Using MACE with MACE-MPA-0, we go through 10 crystals of space group P6_3/mmc, one at a time, to find an elastic constant C13 of 42 GPa within 5 GPa.

Earlier work has given us the volume per atom for all candidates, shown in the following table.

```
candidate  volume per atom (Å³)
Ga2W                     16.413
ScZnTl                   20.718
Nb2BAs                   14.819
GaInO3                   12.009
Nb2SbC                   16.106
Hf3AlC2                  15.277
CrB2                      7.838
Al3Ge                    17.016
ScZn4AlO7                11.746
Ti3AlC2                  12.694
```

Earlier results give us a hint for crystals of space group P6_3/mmc. Those whose volume per atom is larger mostly have an elastic constant C13 that is lower, so we pick candidates with that in mind. Our first calculation is for Ga2W, and it gives an elastic constant C13 of 127 GPa. We need to come down, so we try a larger volume per atom: ScZnTl at 20.718 Å³, which gives 40 GPa. This is close enough, so the search ends with this crystal after two runs.